To identify which of 14 crystals of space group R32 that contain oxygen reaches a minimum direct gap of 4.16 eV, within 0.09 eV, the candidates are calculated in turn with r2SCAN in VASP. Relaxation of the structures had been carried out beforehand with PBE. The table below gives the mean atomic mass, which is known beforehand for each candidate.

| candidate | mean atomic mass (u) |
|---|---|
| YAl2BiO6 | 44.8 |
| BaZrAl2O6 | 37.9 |
| LaYAl2O6 | 37.8 |
| BaHfAl2O6 | 46.6 |
| ScAlO3 | 24.0 |
| LaSc3B4O12 | 25.5 |
| AlGaO3 | 28.9 |
| LaAl2SbO6 | 41.1 |
| LuAl2BiO6 | 53.4 |
| MgZrAl2O6 | 26.5 |
| SrZrAl2O6 | 32.9 |
| YAl2InO6 | 35.4 |
| MgSiO3 | 20.1 |
| MgHfAl2O6 | 35.3 |

Earlier results for crystals of space group R32 that contain oxygen indicate that a higher mean atomic mass mostly comes with a smaller minimum direct gap, and the candidates are chosen with this in mind.

ScAlO3 is calculated first and yields 5.08 eV.

Too high a value is obtained, so the search moves to a higher mean atomic mass. For SrZrAl2O6, with 32.9 u, the result is 3.94 eV.

Linear estimation from the last two results gives a mean atomic mass of about 31.2 u. The nearest remaining candidate, AlGaO3 (28.9 u), is calculated and gives 4.61 eV.

The search was stopped after three runs. A mean atomic mass between 28.9 u and 32.9 u is indicated for the wanted crystal, but none of the remaining candidates lies in that interval. The nearest value, 3.94 eV, was found for SrZrAl2O6.